The question for CoNiSiGe (P2_1/m) is at which biaxial strain in the (010) plane its density reaches 7.104 g/cm³, within 0.005 g/cm³. We answer it with MACE-MPA-0 calculations in MACE. The calculations can be done at -2, -1, 0, +1 and +2 % and at no other settings.

The search begins at 0 %, with a result of 7.154 g/cm³. Our current value was too high. Physics helps here: stretching a crystal usually lowers its density. That fixes the side of the next setting, +2 %, and the run there gave 7.107 g/cm³. The value is within the tolerance, and we stopped the search at this point, after two runs in total.